This search runs through 11 crystals of two elements, one calculation at a time, until one has a density of 6.52 g/cm³, within 0.20 g/cm³. All calculations use RPBE in JDFTx. To guide the choice, the table below gives the mean atomic mass of each candidate, which is known in advance.

```
candidate	structure	mean atomic mass (u)
AlNi	CsCl type	42.8
NbB2	P6/mmm	38.2
Ag2S	antifluorite	82.6
SiC	wurtzite	20.0
PbS	rock salt	119.6
AlCo	CsCl type	43.0
CaF2	fluorite	26.0
AlFe	CsCl type	41.4
SnSb	rock salt	120.2
CuO	CsCl type	39.8
NiSi2	fluorite	38.3
```

Among crystals of two elements, a higher mean atomic mass has mostly gone together with a higher density in earlier results, and the search makes use of this.

For CaF2, tried first, the density is 2.96 g/cm³. To bring the value up toward the target, we take PbS, with a higher mean atomic mass of 119.6 u. Its result is 7.07 g/cm³. Too high, so we move to a lower mean atomic mass. The choice is AlCo, whose mean atomic mass is 43.0 u, and its result is 5.97 g/cm³. A straight line through the last two results puts the target at a mean atomic mass of about 81.3 u. Of the candidates left, Ag2S comes nearest (82.6 u), and it gives 6.49 g/cm³. With this, the target of 6.52 g/cm³ is met within the tolerance, and the search among the crystals is over.